**Defect formation energy of lanthanum vacancies: search for a set value**

Target: a defect formation energy of 3.76 eV within 0.10 eV. Candidates: 10 lanthanum vacancies. Calculations: PET-OMat-S, UPET, one at a time. Outward shift of the neighbours of the candidates, from earlier calculations:

```
candidate	crystal structure	defect	mean outward shift of neighbours (Å)
LaInCu2	Heusler	La vacancy, cell of 31 atoms	-0.78
LaCuSO	P4/nmm	La vacancy, cell of 31 atoms	0.22
SrLa2P2Cl2	Cc	La vacancy (site 2 of 2), cell of 27 atoms	0.01
La4Mg3Zn	Im-3m	La vacancy, cell of 31 atoms	-0.05
LaScH4	R-3m	La vacancy, cell of 23 atoms	0.12
LaNi2B2C	I4/mmm	La vacancy, cell of 29 atoms	0.02
LaNi2Si	R-3m	La vacancy, cell of 31 atoms	-0.01
LaSe	rock salt	La vacancy, cell of 31 atoms	-0.01
LaPd3	Cu3Au type	La vacancy, cell of 31 atoms	-0.08
LaMn2Ge2	I4/mmm	La vacancy, cell of 24 atoms	-0.01
```

In earlier results for lanthanum vacancies, the defect formation energy is mostly higher where the outward shift of the neighbours is larger. This is used to select among the candidates. First candidate: the La vacancy in LaNi2B2C, with a defect formation energy of 4.28 eV. Too high, so a crystal with a smaller outward shift of the neighbours is next: the La vacancy in La4Mg3Zn, with outward shift of the neighbours −0.05 Å. It gives 1.72 eV. The linear estimate for the outward shift of the neighbours is about 0.01 Å, and of the remaining candidates the La vacancy in SrLa2P2Cl2 comes nearest, with 0.01 Å. It gives 3.70 eV. The target is 3.76 eV, and this crystal meets it. Total: three runs.